Goal: among 8 crystals that contain antimony, a crystal with a minimum optical phonon frequency of 50.03 cm⁻¹ (within 1.00 cm⁻¹). Each candidate was run singly with PBE+D3(BJ) in Quantum ESPRESSO 7.5.

Known from previous calculations, the bulk modulus of the candidates was as follows.

```
candidate         bulk modulus (GPa)
TlSbO2 (P4mm)                     41
Sb2Te2ICl (P3m1)                  25
BiSbI3Cl3 (P3)                    10
Sb2TeSeS (R3m)                    42
BiSbTe2Se (R3m)                   40
InSbI3Cl3 (P3)                    11
Sb2Se3 (R-3m)                     42
In2SbI (P6_3mc)                   17
```

Among crystals that contain antimony, a higher bulk modulus had mostly gone with a higher minimum optical phonon frequency in earlier results. The search was steered by this.

First candidate: BiSbI3Cl3. Its minimum optical phonon frequency came out as 39.45 cm⁻¹.

To bring the value up toward the target, a higher bulk modulus was tried: In2SbI, at 17 GPa, which gave 12.10 cm⁻¹.

For In2SbI, the result moved away from the target, against the expected trend. The bulk modulus alone did not settle it. The search was continued. Result too low. Moved to a higher bulk modulus with Sb2TeSeS (42 GPa): 49.72 cm⁻¹.

That matched the target of 50.03 cm⁻¹ within the tolerance, and the search among crystals stopped here.